## Finding the strain along [0001] under uniaxial stress that gives InAg2Sn (P-6m2) a chosen transverse strain

The question here is at which strain along [0001] under uniaxial stress the transverse strain of InAg2Sn (P-6m2) comes to 0.39 %, to within 0.06 %. Calculations with PET-MAD-S 1.6 in UPET are used to find it. The settings open to us are limited to -1.5, -0.75, +0.75 and +1.5 %, so only these can be considered.

We start with −1.5 % and obtain 0.66 %. We know that a crystal that is stretched in one direction usually shrinks across it. With the current value too high, this points to −0.75 % as the next setting, and the run there gives 0.35 %. With this, the target of 0.39 % is met within the tolerance, and we stop.